## Matching a wanted maximum zone-centre phonon frequency without LO shift within a set of crystals that contain arsenic

Among 14 crystals that contain arsenic, we look for one with a maximum zone-centre phonon frequency without LO shift of 467.4 cm⁻¹, to within 10.0 cm⁻¹. Each candidate is calculated in turn with PET-OMAD-S+D3(BJ), using UPET. The table below gives the bulk modulus of the candidates, as found in earlier calculations.

| candidate | structure | bulk modulus (GPa) |
|---|---|---|
| Ga2AsP | P3m1 | 77.69 |
| Al2SbAs | P-4m2 | 62.39 |
| Al5As2P3 | Imm2 | 81.10 |
| Ga2AsP | P-4m2 | 75.40 |
| Ga7Sb2As5 | R3m | 63.66 |
| Al5As2P3 | I-4m2 | 80.97 |
| In7Sb2As5 | R3m | 54.84 |
| Al4SbAs3 | R3m | 66.18 |
| AlIn4As5 | R3m | 61.69 |
| In3SbAsP | Imm2 | 56.60 |
| Al7Sb2As5 | R3m | 65.58 |
| Al5AsP4 | R3m | 84.13 |
| As2Te2Se | R-3m | 54.37 |
| Al2In4B2Sb3As5 | Pm | 65.99 |

Earlier results for crystals that contain arsenic show that those with a higher bulk modulus mostly have a higher maximum zone-centre phonon frequency without LO shift, and this guides the choice.

First we calculate In7Sb2As5 and obtain 225.7 cm⁻¹.

Since the value is too low, we pick a candidate with a higher bulk modulus. That is Ga2AsP (P3m1), at 77.69 GPa, which yields 352.6 cm⁻¹.

The result falls short of the target. Next comes Al5AsP4, with a higher bulk modulus of 84.13 GPa, and it gives 472.9 cm⁻¹.

So this is the crystal in question, and no further candidates need to be checked.